The question addressed is which of 13 films with (11-20) faces that contain nitrogen reaches a band gap of 2.117 eV, within 0.080 eV. The band gap is obtained candidate by candidate from PBE calculations in VASP.

Earlier calculations provide the mean nearest-neighbour distance for every candidate, as given in the following table.

| candidate | crystal structure | film | mean nearest-neighbour distance (Å) |
|---|---|---|---|
| Al2PN(11-20) | P3m1 | 3.5 Å | 1.9176 |
| TiHgN2(11-20) | P3m1 | 5.1 Å | 1.8968 |
| NbN(11-20) | WC type | 5.9 Å | 2.1184 |
| AlWCN(11-20) | P3m1 | 7.8 Å | 1.9279 |
| TiNbN2(11-20) | P-6m2 | 5.9 Å | 2.0514 |
| Al2Ga2SbP2N(11-20) | – | 8 Å, N at the surface | 2.1667 |
| Al5Ga3B2N10(11-20) | – | 8 Å, B at the surface | 1.7365 |
| MgSnN2(11-20) | P-6m2 | 7.5 Å | 2.1170 |
| Al5B5P2N8(11-20) | – | 7 Å, P at the surface | 1.6526 |
| VN(11-20) | WC type | 6.9 Å | 1.9861 |
| ZrMoN2(11-20) | P-6m2 | 9.0 Å | 2.1169 |
| InN(11-20) | – | 7 Å, In at the surface | 2.1227 |
| ScAlN2(11-20) | R-3m | 9.2 Å | 1.9957 |

In earlier results for films with (11-20) faces that contain nitrogen, the crystals with a larger mean nearest-neighbour distance mostly have a smaller band gap. The search makes use of this. NbN(11-20) is calculated first. Its band gap is 0.000 eV. As the result falls short of the target, the next candidate should have a smaller mean nearest-neighbour distance. Al5Ga3B2N10(11-20), at 1.7365 Å, is chosen and yields 2.093 eV. This result matches the target within the tolerance, so the crystal is the one being looked for. The search required two runs.